### Tuning the density of PtSe2 (CdI2 type) by biaxial strain in the (0001) plane

At which biaxial strain in the (0001) plane does the density of PtSe2 (CdI2 type) come to 10.06 g/cm³? The tolerance is 0.01 g/cm³. Runs are done with PBE+D3(BJ) in VASP 6.6.1. The available settings are -4.5, -3, -1.5 and 0 %. No others can be run.

The search starts at 0 %, which gives 9.88 g/cm³. Stretching a crystal usually lowers its density. The value so far is too low. So −3 % is tried next. It gives 10.03 g/cm³. Right direction, too short a step. Next: −4.5 %. Result: 10.06 g/cm³. This lies within the tolerance. The search ends.